Our aim was to find a candidate among 13 crystals that contain cadmium with a minimum direct gap within 0.1 eV of 0.6 eV. The calculations were done one crystal at a time in VASP 6.6.1 with rSCAN. We did not relax the structures in this step. They had already been relaxed with r2SCAN. For every candidate the mean atomic mass is already known, and we list it here.

| candidate | mean atomic mass (u) |
|---|---|
| CaZn6CdS8 (P-42m) | 50.1 |
| CdZnS2 (Pmn2_1) | 60.5 |
| Mg3Zn2Cd3Se8 (Pm) | 73.3 |
| ZnCd5SeS5 (P31m) | 72.2 |
| ZnCdGe4O10 (Amm2) | 39.3 |
| Mg2ZnCdSe4 (P3m1) | 67.8 |
| ZnCdO2 (Pmn2_1) | 52.4 |
| ZnCd3PbTe4Se (C222) | 119.9 |
| GaCd2AgSe4 (I-42m) | 89.8 |
| InCd2AgSe4 (I-42m) | 95.4 |
| Hf4ZnCdO10 (Amm2) | 65.7 |
| BaCdAsF (P4/nmm) | 85.9 |
| CdPb2Te3 (P-3m1) | 151.6 |

Previous results for crystals that contain cadmium suggest that the mean atomic mass and the minimum direct gap tend to move in opposite directions: a higher mean atomic mass mostly means a smaller minimum direct gap. We let this guide our choice.

The first candidate is ZnCd5SeS5, and its minimum direct gap comes out as 1.5 eV. This is too high, so next we tried a crystal with a higher mean atomic mass: GaCd2AgSe4, whose mean atomic mass is 89.8 u. It gives 0.8 eV. Following a straight line through the last two points, the target should be at a mean atomic mass of roughly 94.8 u. InCd2AgSe4 (95.4 u) is the closest remaining candidate, and it gives 0.6 eV. That is close enough, so this is the one.